Calculations with PBE in VASP 6.6.1 are used to find the biaxial strain in its plane at which the maximum zone-centre phonon frequency without LO shift of BiTeI (single layer) equals 146.97 cm⁻¹ to within 0.40 cm⁻¹. Only the settings -0.75, 0, +0.75 and +1.5 % were available for the runs.

The first run, at -0.75 %, gives 149.50 cm⁻¹. A value that is too high at an end of the range leaves just one direction to go. So the search moves to 0 %. This run gives 146.76 cm⁻¹. Since this result is close enough to the target of 146.97 cm⁻¹, the search ends. Between the runs, interpolation places exactly 146.97 cm⁻¹ at about -0.057 %.